I wanted to find the biaxial strain in the (001) plane at which the isotopically pure lattice thermal conductivity at 300 K of GeO2 (rutile) reaches 46.2 W/(m K), within 0.8 W/(m K), using PBEsol calculations in Quantum ESPRESSO. Only the settings -1.2, 0, +1.2 and +2.4 % are open to me for calculations.

The first run, at 0 %, gave 42.1 W/(m K).

The value is below the target. To find the direction, I tried -1.2 %, which gave 46.5 W/(m K).

The result lies within the tolerance of the target, so no further runs are needed.